## Finding the biaxial strain in the (001) plane at which Sc3AlN4 (C2/m) reaches a target volume per atom

This section seeks the biaxial strain in the (001) plane that brings the volume per atom of Sc3AlN4 (C2/m) to 10.72 Å³, within 0.02 Å³. The calculations are done with PET-OMat-S in UPET. Within this work, runs are possible at -2.4, -1.6, -0.8 and 0 % and at no other settings.

The first run, at -1.6 %, gives 10.59 Å³.
It is known that stretching a crystal usually gives it more volume. With the present value too low, the next run therefore uses -0.8 %, which yields 10.71 Å³.
Here the tolerance is met, and the search stops after two runs in total.